Finding the biaxial strain in the (0001) plane at which Zr (hcp) reaches a chosen volume per atom

Our question concerns Zr (hcp): what biaxial strain in the (0001) plane brings its volume per atom to 23.541 Å³, give or take 0.050 Å³? To find out, we run EAM calculations in LAMMPS. Only -1, 0, +1 and +2 % are available as settings for the runs, and any answer must be chosen from among them.

A first run at 0 % gives a value of 23.404 Å³. Our current result is too low, and we know that stretching a crystal usually gives it more volume. This tells us which side of the range to search, and the next run, with +2 %, gives 23.885 Å³. A straight line through the last two runs reaches the target at about +0.6 %. The nearest available setting is +1 %, and it gives 23.656 Å³. Since 0 % and +1 % are neighbouring settings and neither of their results comes within the tolerance of the target, there is nothing left to try, even though the target of 23.541 Å³ lies between them. We therefore record +1 %, with 23.656 Å³, as the closest setting, and note that linear interpolation puts the target at about +0.5 %.

The runs discussed so far are summarised below, in the sequence in which they were performed.

| strain (%) | volume per atom (Å³) |
|---|---|
| 0 | 23.404 |
| 2 | 23.885 |
| 1 | 23.656 |